This page records a search for the pressure that brings the minimum direct gap of Al2InSb3 (P3m1) to 0.678 eV (tolerance 0.020 eV), using LDA in FLEUR. Structure relaxation was done earlier with PBEsol, and I kept those structures here. Runs are possible at 0, 1.5, 3 and 4.5 GPa and at no other settings.

At 0 GPa the result is 0.510 eV. Since the starting setting was already an extreme one and the result was too low, I could only move in one direction. The next run, with 1.5 GPa, gives 0.689 eV. The target of 0.678 eV is met within the tolerance, and the search stops.